**A hunt through films that contain antimony for a given ionisation energy**

We have 10 films that contain antimony and want one with an ionisation energy of 4.87 eV, give or take 0.02 eV. Each candidate gets its own PBEsol calculation in Quantum ESPRESSO 7.5.

Earlier work has calculated the band gap for all candidates. The table lists them.

| candidate | crystal structure | film | band gap (eV) |
|---|---|---|---|
| Al2B2SbAs3(010) | Cm | 9.3 Å | 0.4 |
| AlIn2SbAs2(11-20) | P3m1 | 8.6 Å | 1.0 |
| NaSbO3(11-20) | R-3 | 10.7 Å | 2.1 |
| In3SbAs2(110) | – | 13 Å, Sb at the surface | 0.3 |
| Sb4Te3Se3(010) | C2/m | 8.3 Å | 0.7 |
| Ga3Sb2P(100) | Imm2 | 8.3 Å | 0.8 |
| In5SbAs4(11-20) | R3m | 8.7 Å | 0.8 |
| AlSb(110) | zinc blende | 13.1 Å | 0.6 |
| Al2Ga2InSb5(11-20) | R3m | 8.8 Å | 0.6 |
| Na2LiSbO4(11-20) | P-6m2 | 3.6 Å | 0.2 |

Earlier data on films that contain antimony suggest that the band gap and the ionisation energy rise together: a larger band gap mostly comes with a higher ionisation energy. The choice of candidates follows this.

1. The first candidate is In3SbAs2(110), and its ionisation energy comes out at 4.49 eV.
2. That is too low, so we pick a crystal with a larger band gap: AlSb(110), with 0.6 eV. It gives 4.86 eV.

The result meets the target of 4.87 eV, so this crystal is the answer.